The task in this entry is to find the strain along [100] under uniaxial stress at which the volume per atom of TiTaC2 (P4/mmm) comes to 10.81 Å³, with a tolerance of 0.01 Å³. I use PBE in SIESTA. I can only run calculations at the following settings: 0, +0.8, +1.6 and +2.4 %.

Beginning with 0 %, I get 10.76 Å³. The value so far is too low. Since stretching a crystal usually gives it more volume, I move to +1.6 %, which gives 10.86 Å³. On a straight line through the last two runs the target lies at about +0.80 %, so I go to +0.8 %, the nearest setting on offer. It gives 10.81 Å³. This result lies close enough to 10.81 Å³, and the search ends after three runs.